### Which biaxial strain in the (10-10) plane gives the mean nearest-neighbour distance we want for SiC (wurtzite)

We want the biaxial strain in the (10-10) plane at which SiC (wurtzite) has a mean nearest-neighbour distance of 1.877 Å, to within 0.001 Å. To find it we run PBE+D3 in VASP 6.6.1 at several settings. The setup allows runs at -0.8, 0, +0.8 and +1.6 % and at nothing in between.

The first run, at 0 %, gives 1.887 Å. The current result is too high. It helps to recall that stretching a crystal usually moves its atoms apart. Following that, we moved to -0.8 %, with a result of 1.878 Å. The result lies within the tolerance, and we stop the search at this point.